Biaxial strain in the (001) plane and the band gap of KTaO3 (cubic perovskite)

The aim is to find the biaxial strain in the (001) plane at which the band gap of KTaO3 (cubic perovskite) reaches 3.470 eV, within 0.010 eV. This is determined by calculations with G0W0@PBE in ABINIT 10.8.3. Before these calculations, the structures had been relaxed with r2SCAN. Runs are restricted to the settings -2, -1, 0, +1 and +2 %.

The first run, at 0 %, gives 3.387 eV. Since the value is too low and its dependence on the setting is not yet known, a further run is made at −2 %. It gives 3.470 eV. This satisfies the tolerance. In total the search comprised two runs.